Finding the biaxial strain in the (010) plane at which ScAlN2 (C2/m) reaches a chosen mean nearest-neighbour distance

Here the aim is to adjust the biaxial strain in the (010) plane until the mean nearest-neighbour distance of ScAlN2 (C2/m) comes within 0.001 Å of 2.094 Å. Each run is a calculation with LDA in SIESTA 5.4.2. The calculations can be carried out only at the following settings: -1.6, -0.8, 0, +0.8 and +1.6 %.

To begin with, we try 0 %, and the result is 2.082 Å. The value so far is too low. We know that stretching a crystal usually moves its atoms apart, so the next setting to try is +0.8 %. It gives 2.088 Å. A linear estimate from the last two runs places the target near +1.60 %. The closest setting we can use is +1.6 %, and there the result is 2.094 Å. With this result the target is met within the tolerance. In total the search required three runs.